**Finding the biaxial strain in the (001) plane at which CuO (P4_2/mmc) reaches a target volume per atom**

For CuO (P4_2/mmc), the aim is to find the biaxial strain in the (001) plane at which the volume per atom comes to 11.332 Å³, within 0.020 Å³, using MACE-MPA-0 calculations in MACE 0.3.16. Only the settings 0, +1, +2 and +3 % were available for the runs.

The first run, at 0 %, gives 11.189 Å³. It is known that stretching a crystal usually gives it more volume. With the present value too low, the next run therefore uses +2 %, which yields 11.484 Å³. From a straight line through the last two points, about +1.0 % should reach the target. Running at the nearest setting, +1 %, gives 11.336 Å³. With this value inside the tolerance, the search is complete after three runs.